Among 10 crystals of space group Pna2_1, which one has an effective hole mass of 1.40 mₑ, within 0.04 mₑ? Calculations with r2SCAN in VASP check one candidate at a time.

Earlier calculations provide the band gap. The table shows it for each candidate.

| candidate | band gap (eV) |
|---|---|
| LiAlSe2 | 3.85 |
| LiInSe2 | 2.19 |
| ZnSnN2 | 0.54 |
| MgGeP2 | 1.70 |
| LiGaO2 | 3.92 |
| MgGeSb2 | 0.64 |
| MgGeAs2 | 1.27 |
| MnSiN2 | 2.47 |
| ZnCl2 | 4.71 |
| ZnSiN2 | 3.90 |

Earlier results for crystals of space group Pna2_1 help here. In these, the effective hole mass is mostly larger when the band gap is larger. Start with ZnSiN2. The result is 1.17 mₑ. Below the target. The next candidate, ZnCl2, has a larger band gap of 4.71 eV. It gives 1.40 mₑ. This is the crystal we were looking for.